### Tuning the band gap of Ge3TeSeS (Cm) by shear strain between [010] and [001]

At which shear strain between [010] and [001] the band gap of Ge3TeSeS (Cm) reaches 0.43 eV, within 0.02 eV, is determined below by a series of PBE calculations in CP2K. The available runs are restricted to the settings 0, +2.25, +4.5 and +6.75 %.

Starting at 0 %, the calculation returns 0.50 eV. Because the initial run was made at the extreme setting and its value was too high, the search could continue in one direction only. At +4.5 % the value is 0.32 eV. A straight line through the last two runs reaches the target at about +1.8 %. The nearest available setting is +2.25 %, which gives 0.43 eV. With this result the target of 0.43 eV is met within the tolerance, and the search ends.